## Search over strain along [010] under uniaxial stress for a chosen transverse strain of Ag3Au (Pmmn)

The question is which strain along [010] under uniaxial stress brings the transverse strain of Ag3Au (Pmmn) to 0.86 %, within 0.08 %. Each run uses PBEsol in VASP 6.6.1. Available settings for runs: -2.4, -1.2, +1.2 and +2.4 %, and none in between.

The first run, at +1.2 %, gives -0.36 %. It is known that a crystal that is stretched in one direction usually shrinks across it. With the current value too low, the next setting is -2.4 %, giving 0.86 %. The result lies within tolerance, and the search is complete after two runs.